Here is the search for an ionisation energy of 6.090 eV, within 0.030 eV, among 15 films that contain tellurium. The ionisation energy was calculated for one candidate at a time, with LDA in CP2K 2026.2. I should mention that the crystal structures were relaxed beforehand with r2SCAN, not with the method used here.

For each candidate, the band gap is known from earlier work, and I've listed it below.

```
candidate          crystal structure    film  band gap (eV)
MgTe(10-10)                 wurtzite   4.0 Å           2.81
MgCdTe2(11-20)                  P3m1   6.9 Å           2.14
Cd5Te4S(11-20)                   R3m   9.0 Å           1.34
Cd3Te2Se(010)                   Imm2   6.7 Å           1.46
Cd2HgTe2S(010)                  Imm2   6.7 Å           0.75
ZnCdHgTe3(11-20)                P3m1   6.7 Å           1.32
ZnHg4Te5(11-20)                  R3m   6.8 Å           1.01
MgZn2Te3(11-20)                 P3m1   6.5 Å           1.81
CdHg2Te2Se(11-20)               P3m1   9.2 Å           0.89
MgHgTe2(11-20)                   R3m   9.2 Å           1.35
GaTlTe2(100)                  I4/mcm  12.5 Å           0.61
Sc2GeTe4(100)                  I-4m2   8.8 Å           0.57
La2SbTe3(100)                 P4/nmm   8.8 Å           0.20
Hg5TeSe4(100)                  I-4m2   4.4 Å           1.06
Zn5TeS4(100)                   I-4m2   7.8 Å           1.38
```

I chose candidates with one trend in mind: in earlier results for films that contain tellurium, those with a larger band gap tend to have a higher ionisation energy. For MgZn2Te3(11-20), the first candidate, the ionisation energy came out as 5.542 eV. That is too low, so the next candidate had a larger band gap: MgTe(10-10), at 2.81 eV. It gave 6.096 eV. This crystal fits the target, so no further candidates needed checking.